We searched 15 gallium-doped crystals that contain oxygen for one with a change in volume per atom of 0.9 %, to within 0.2 %. Candidates were calculated one after the other with PET-OMat-S+D3(BJ) in UPET.

For each candidate, the distance to the site's neighbours is already known from earlier calculations, as listed below.

```
candidate  crystal structure                                                              defect  mean distance to neighbours (Å)
ZrHfSi2O8                I-4                                          Ga-doped, cell of 24 atoms                           1.8509
CaSnB2O6                 R-3                                          Ga-doped, cell of 40 atoms                           2.0221
Y2Ge2O7                Fd-3m                                          Ga-doped, cell of 44 atoms                           1.9941
ZnSn3O4                 I4mm                                          Ga-doped, cell of 32 atoms                           2.0981
SnSiO4                  Cmmm                                          Ga-doped, cell of 24 atoms                           1.9916
Cr2CdO4               spinel                                          Ga-doped, cell of 28 atoms                           1.9270
ZnCoO3                   R-3                                          Ga-doped, cell of 40 atoms                           1.9280
MgZn3O4                 P3m1  Ga-doped, −2% biaxial strain in the (0001) plane, cell of 32 atoms                           1.8978
LaAlO3                  R-3c                                          Ga-doped, cell of 40 atoms                           1.9684
ScZnInO4                 R3m                                          Ga-doped, cell of 28 atoms                           1.9200
MgZn4O5               I4/mmm                                          Ga-doped, cell of 50 atoms                           2.0431
Y2Si2O7               P2_1/m                                          Ga-doped, cell of 44 atoms                           1.8419
Si2N2O                Cmc2_1                                          Ga-doped, cell of 30 atoms                           1.8738
Zn2GeSnO6                 R3                                          Ga-doped, cell of 40 atoms                           1.9385
NbInO4                  P2/c                                          Ga-doped, cell of 24 atoms                           2.0553
```

Earlier results for gallium-doped crystals that contain oxygen show that those with a larger distance to the site's neighbours mostly have a smaller change in volume per atom. We use this to guide the choice of candidates.

Starting with Ga-doped Si2N2O, we obtain a change in volume per atom of 1.8 %. Too high a value calls for a larger distance to the site's neighbours. The next candidate is Ga-doped ScZnInO4, at 1.9200 Å, and it gives 0.4 %. A linear estimate from the last two results places the target near a distance to the site's neighbours of 1.9035 Å. The closest remaining candidate is Ga-doped MgZn3O4, at 1.8978 Å, which gives 0.9 %. With this result, the crystal is identified after three runs.